The mean nearest-neighbour distance of crystals of space group Pm and a search for a target value

Which of 10 crystals of space group Pm has a mean nearest-neighbour distance of 1.852 Å, within 0.030 Å? Calculations in UPET 0.3.1 with PET-OMAD-S answer this, one candidate after another.

The table below lists the mean atomic mass of each candidate. These values are already known.

```
candidate    mean atomic mass (u)
Si10GeSn4C                   52.5
GeSnSe2                      87.3
ZrHfTi2Si4                   59.7
KNbO3                        36.0
Zr3Si2GeN8                   36.8
Al3Ga2B3N8                   22.8
Ti3Al4Pt                     55.8
Si2GeSnO8                    31.3
Ni3PdSi2Sn2                  72.0
Ta3NbO10                     56.8
```

For crystals of space group Pm, earlier results link mean atomic mass and mean nearest-neighbour distance. When the mean atomic mass is higher, the mean nearest-neighbour distance is mostly larger as well. This guides the search. The search begins with ZrHfTi2Si4, which gives 2.523 Å. Since the result is too high, the next candidate has a lower mean atomic mass. It is Al3Ga2B3N8, whose mean atomic mass is 22.8 u. The calculation gives 1.701 Å. By a straight line through the last two results, the target lies near a mean atomic mass of 29.6 u. We take Si2GeSnO8, whose mean atomic mass of 31.3 u is closest among those left. It gives 1.833 Å. The value meets the target of 1.852 Å. The search ends with this crystal.